The question is which of 13 crystals that contain germanium has a minimum direct gap of 1.565 eV, within 0.200 eV. The minimum direct gap is calculated for one candidate at a time with PBE0@PBE in GPAW. All calculations start from structures previously relaxed with PBE.

The following table gives the mean atomic mass of each candidate, which is already known.

| candidate | mean atomic mass (u) |
|---|---|
| Hf2SiGeO8 (Cmm2) | 49 |
| Si10GeSn (Cm) | 39 |
| ZrHfSiGeO8 (I-4) | 42 |
| GeO2 (C2/c) | 35 |
| Ge2CO6 (C2) | 28 |
| SiGe3N4O2 (P1) | 33 |
| Ge3N4 (Fd-3m) | 39 |
| KAgGeF6 (F-43m) | 37 |
| HfSi5Ge6 (Cm) | 63 |
| NaGe (I4_1/acd) | 48 |
| HfSi2GeO8 (I-4m2) | 36 |
| GeO2 (P6_222) | 35 |
| RuGeS (Pmn2_1) | 69 |

In earlier results for crystals that contain germanium, the minimum direct gap is mostly smaller where the mean atomic mass is higher. This is used to choose the next candidate. For SiGe3N4O2, the first candidate, the minimum direct gap comes out as 5.354 eV. Too high. Next comes HfSi5Ge6, whose mean atomic mass is higher, at 63 u, and its result is 1.604 eV. This crystal is the one the search was looking for, found after two runs.